Our goal is to find, among 10 crystals of four elements, a crystal with a Young's modulus of 195.82 GPa, to within 8.00 GPa. The Young's modulus is calculated with PET-OMAD-S+D3(BJ) in UPET, one candidate at a time. The table below lists the volume per atom for each candidate, taken from earlier calculations.

```
candidate   structure  volume per atom (Å³)
CsRbSn2Cl6     P4/mmm                 32.11
AlB5P3N3           Cm                 11.67
AlGaIn4N6          Pc                 13.70
AlInBN3            Cm                  9.91
LuScV2O8        I-4m2                 11.99
GaBiSO6          P312                 11.07
ScGa2In3N6       C2/m                 11.07
MgZn5Te3S3       P3m1                 23.26
In4GeSb2Te      I-42m                 32.18
InCuW2O8           P2                 11.34
```

Among crystals of four elements, earlier results show that a larger volume per atom mostly comes with a lower Young's modulus. This guides which candidate we try next.

We start with In4GeSb2Te, and its Young's modulus comes out as 44.67 GPa.

With the value below the target, AlGaIn4N6 is tried next for its smaller volume per atom of 13.70 Å³. The result is 157.87 GPa.

This is below the target. The next crystal is AlInBN3, whose volume per atom of 9.91 Å³ is smaller. It gives 246.60 GPa.

The linear estimate from the last two results is a volume per atom of about 12.08 Å³. We take LuScV2O8 (11.99 Å³), the closest one left, and get 146.58 GPa.

As the result falls short of the target, GaBiSO6, with a smaller volume per atom of 11.07 Å³, is calculated next and gives 190.66 GPa.

That matches the target of 195.82 GPa, and we can stop after five runs.